## The mean nearest-neighbour distance of CoBr2 (single layer) as a function of biaxial strain in its plane

Using PBEsol in VASP 6.6.1, I searched for the biaxial strain in its plane that brings the mean nearest-neighbour distance of CoBr2 (single layer) to 2.5431 Å, within 0.0020 Å. The available settings are -1.5, 0, +1.5 and +3 %. No runs are possible between or beyond these values.

I started at 0 %, which gave 2.5282 Å. The value so far is too low. Since stretching a crystal usually moves its atoms apart, I moved to +3 %, which gave 2.5561 Å. Drawing a straight line through the last two results, I expected the target near +1.6 %. The closest setting I could use was +1.5 %, which gave 2.5422 Å. Since this lies within the tolerance, no further runs were needed. The search took three runs in total.